Our question concerns Sr3CdFe2O6 (C2/m): for which share of Sr replaced by Ba is its density equal to 6.0 g/cm³, within a tolerance of 0.1 g/cm³? We answer it by calculation, using SIESTA 5.4.2 with vdW-DF-cx. Only the settings 0, 33.3, 66.7 and 100 % are available for the calculations.

To begin with, we try 100 %, and the result is 6.4 g/cm³.

Since the first run sat at the edge of the available settings and its value was too high, the remaining settings all lie on one side. Of these, 66.7 % is tried next and gives 6.2 g/cm³.

If we draw a straight line through the last two runs, it meets the target at roughly 33 %. We therefore take the nearest available setting, 33.3 %, and obtain 6.0 g/cm³.

This is within the tolerance of the target, so the search ends here after three runs.